For MgSe (rock salt), the task is to tune the biaxial strain in the (111) plane until the mean nearest-neighbour distance is 2.739 Å to within 0.002 Å. The calculations were done with PBEsol in VASP. For reference, the setup only allows runs at -1.2, 0, +1.2 and +2.4 %.

I started at 0 % and got 2.724 Å.

As the value is too low and stretching a crystal usually moves its atoms apart, the search shifts to +2.4 %. That run gave 2.755 Å.

The linear estimate from the last two runs is about +1.2 %. I used the nearest available setting, +1.2 %, and got 2.739 Å.

Good enough, as it's inside the tolerance, and the search ends there.